At which biaxial strain in the (001) plane does the density of SnO2 (rutile) reach 6.875 g/cm³, within 0.007 g/cm³? Calculations with PBEsol in VASP are used to find it. No settings other than -1.5, -1, -0.5 and 0 % can be run.

The search begins at 0 %, which gives 6.830 g/cm³. Because stretching a crystal usually lowers its density, a value that is too low calls for a move toward -0.5 %. That run gives 6.874 g/cm³. That meets the target of 6.875 g/cm³. Search complete.